This search asks which of 13 crystals of space group C222 reaches a bulk modulus of 73.5 GPa, within 5.0 GPa. The bulk modulus is computed for a single candidate at each step, with PBEsol in the unnamed plane-wave code.

Earlier work has given us the volume per atom for all candidates, shown in the following table.

```
candidate	volume per atom (Å³)
Sn9Pb3O16	17.4
Ti2NbSi4Ge2	14.5
AlGa2In3Sb6	31.6
V2Zn3Al3	14.1
Nb2VSi6	13.8
Ti2TaSi6	14.0
WMo2Si6	13.3
Hf2TiO6	22.7
TiV2Si6	12.9
AlGa2In3As6	25.3
Ti2NbGe6	15.6
TiNb2Si6	14.2
Al6BiSbAs4	25.2
```

Among crystals of space group C222, a larger volume per atom has mostly gone with a lower bulk modulus in earlier results, which helps us decide what to try. We start with Nb2VSi6, whose bulk modulus comes out as 185.9 GPa. We need to come down, so we try a larger volume per atom: Al6BiSbAs4 at 25.2 Å³, which gives 62.7 GPa. That is too low, so the next candidate should have a smaller volume per atom: Hf2TiO6, with 22.7 Å³. It gives 74.8 GPa. This crystal is the one we were looking for, and the search stops here.